Finding the biaxial strain in the (100) plane that gives Ni2PdRuGe4 (Pm) the wanted mean nearest-neighbour distance

The question is at which biaxial strain in the (100) plane the mean nearest-neighbour distance of Ni2PdRuGe4 (Pm) reaches 2.443 Å, within 0.001 Å. We answer it with MACE-MPA-0 calculations in MACE 0.3.16. Runs exist for 0, +0.75, +1.5 and +2.25 %. Those are the only settings we can pick from.

So first we try +2.25 %. That gives 2.449 Å.

The current value is too high. It is known that stretching a crystal usually moves its atoms apart. Following that, the next setting is +1.5 %, with a result of 2.443 Å.

This is close enough to the target of 2.443 Å, and we can stop.